The aim is to find the share of Cl replaced by Br at which the volume per atom of HfTiN2Cl2 (P2_1/m) reaches 18.75 Å³, within 0.09 Å³. This is determined by calculations with PBE+D3(BJ) in VASP. The admissible settings for a run are limited to 0, 25, 50, 75 and 100 %.

The search begins at 100 %, where the result is 19.61 Å³. At the limit of the range the value obtained was higher than required. The search therefore moves inward to 50 %, for which the calculation gives 18.75 Å³. This result lies within the tolerance, and the search ended.